Among 12 crystals that contain tin, a volume per atom of 26.8 Å³ (tolerance 0.5 Å³) is sought. Each candidate is calculated in turn with PBE+D3(BJ) using GPAW 26.7.0.

The mean atomic mass of each candidate is already known and is listed below.

| candidate | structure | mean atomic mass (u) |
|---|---|---|
| SnP | rock salt | 75 |
| ZrSnSeS3 | P3m1 | 64 |
| Pt3SnS8 | P-3m1 | 80 |
| GeSnS4 | P3m1 | 53 |
| TiSn4SeS9 | P3m1 | 59 |
| PtSnSeS3 | P3m1 | 81 |
| SnTeS | P-3m1 | 93 |
| Sr2SnPbF8 | P4mm | 54 |
| CdSnAs2 | R3m | 95 |
| TaSnSe2S2 | C2/m | 87 |
| Si4SnC7 | P-6 | 26 |
| SnF4 | I4/mmm | 39 |

In earlier results for crystals that contain tin, the volume per atom is mostly larger when the mean atomic mass is higher. This is used to choose the next candidate. For CdSnAs2, the first candidate, the volume per atom comes out as 28.3 Å³. This is too high, so the next candidate has a lower mean atomic mass: TaSnSe2S2, with 87 u. It gives 22.9 Å³. From the last two points, a linear estimate points to a mean atomic mass of roughly 93 u. SnTeS, with 93 u, is the nearest candidate left. Its result is 26.6 Å³. It matches the target of 26.8 Å³. Search complete after three runs.